For ZrWTe8 (P422), the task is to tune the biaxial strain in the (110) plane until the volume per atom is 28.4 Å³, within 0.1 Å³. Each setting is calculated with PBEsol in VASP 6.6.1. The available settings are -2, -1, 0, +1 and +2 %, and any answer must come from this list.

At 0 %, the starting point, the result is 28.9 Å³.

Our current value was too high. Physics helps here: stretching a crystal usually gives it more volume. That fixes the side of the next setting, −1 %, and the run there gave 28.4 Å³.

That meets the target of 28.4 Å³ within the tolerance, which ends the search after two runs.